Sought: the biaxial strain in the (100) plane at which the volume per atom of HfTi2NiSi4 (Pm) reaches 15.058 Å³, within 0.020 Å³. This is answered by calculations with r2SCAN in VASP 6.6.1. No settings other than -0.75, 0, +0.75 and +1.5 % are available for runs.

First, 0 % is tried, giving 15.187 Å³. The value so far is too high. Since stretching a crystal usually gives it more volume, −0.75 % was run next. It gave 15.049 Å³. The target of 15.058 Å³ is met within the tolerance. The search is complete after two runs.